The pressure is adjusted until the Fermi velocity of MnGaPd2 (Heusler) lies within 0.01 ×10⁵ m/s of 6.19 ×10⁵ m/s. Each run uses PBEsol as implemented in FLEUR. The calculations are available only at the following settings: 0, 5, 10 and 20 GPa.

At 0 GPa, the result is 6.47 ×10⁵ m/s. The first run was made at an extreme setting. Its result was too high. This left only the settings on one side as candidates. The next choice was 5 GPa, which gave 6.42 ×10⁵ m/s. The change was in the right direction but insufficient. The search continues at 20 GPa, which yields 6.19 ×10⁵ m/s. With this result, the target of 6.19 ×10⁵ m/s is met within the tolerance. The search is complete.